## Biaxial strain in the (0001) plane as a control on the mean nearest-neighbour distance of ZnPbS2 (R-3m)

The target is a mean nearest-neighbour distance of 2.5097 Å for ZnPbS2 (R-3m), within 0.0020 Å. We calculate with rev-vdW-DF2 in VASP 6.6.1 to locate the biaxial strain in the (0001) plane that gives it. Runs are available at -4.5, -3, -1.5 and 0 % and at no other setting.

Our first run uses −1.5 % and returns 2.4929 Å. The value so far is too low. Since stretching a crystal usually moves its atoms apart, the search moves to 0 %, which gives 2.5092 Å. That meets the target of 2.5097 Å within the tolerance, and the search stops after two runs.